Determination of the strain along [0001] under uniaxial stress yielding a specified uniaxial stress for ZnGeN2 (R3m)

The question is at which strain along [0001] under uniaxial stress the uniaxial stress of ZnGeN2 (R3m) comes to 2.93 GPa, within 0.60 GPa. It was answered by calculations with PBEsol using VASP 6.6.1. Calculations can be performed only at the following settings: -2, -1, +1 and +2 %.

The search was begun at -1 %, where -2.86 GPa was obtained. The result up to this point was too low. This, together with the fact that more stretching needs more tensile stress, led to +2 % being calculated next, and 5.52 GPa was obtained.

By a linear estimate, the target is reached at about +1.1 %. The run at the nearest setting, +1 %, yielded 2.80 GPa. The value agrees with the target of 2.93 GPa within the tolerance, and the search was therefore stopped after three runs.